# Finding the biaxial strain in the (0001) plane at which BN (wurtzite) reaches a target strain normal to the plane

Which biaxial strain in the (0001) plane gives BN (wurtzite) a strain normal to the plane of 0.266 %? We accept results within 0.030 %. The calculations use Quantum ESPRESSO 7.5 with PBE. The choice is limited to -2.4, -1.2, +1.2 and +2.4 %. A run at a setting in between is not possible.

We start at +2.4 %. The result is −0.272 %. With the value too low, and knowing that a crystal that is stretched in a plane usually gets thinner across it, we choose +1.2 %. This run gives −0.141 %.

Fit a straight line to the last two points. It predicts the target at about −2.5 %. So we try −2.4 %, which gives 0.274 %. That is within the tolerance, so the search stops here.